Suppose we need Pb4Te2SeS (P4/mmm) with a band gap of 0.216 eV, within 0.005 eV. Which shear strain between [001] and [110] achieves this? Calculations with r2SCAN in the unnamed code will tell. Calculations are available only at the following settings: 0, +1.5, +3 and +4.5 %.

At +1.5 %, the first result is 0.300 eV. This is too high. With one point we cannot tell which way to go, so a second run is made at +3 %. It gives 0.268 eV. Drawing a straight line through the last two points gives an estimate of about +5.4 %. We run the nearest setting, +4.5 %, and get 0.219 eV. With this result inside the tolerance, the search ends after three runs.